The task is to find the thickness of a hydrogen-capped film with (11-20) faces at which Si (P6_3/mmc) has an electron affinity of 3.663 eV, within 0.020 eV. I use LDA in GPAW for the calculations. Keep in mind that the calculations cover just 5.7, 7.6, 9.5 and 11.4 Å. Values in between were not computed.

I begin with 5.7 Å, which yields 3.300 eV.

Too low on the first run, at a setting that cannot be pushed further: so the remaining candidates all lie on one side. The next run uses 9.5 Å and gives 3.661 eV.

The result lies within the tolerance, so I am done after two runs.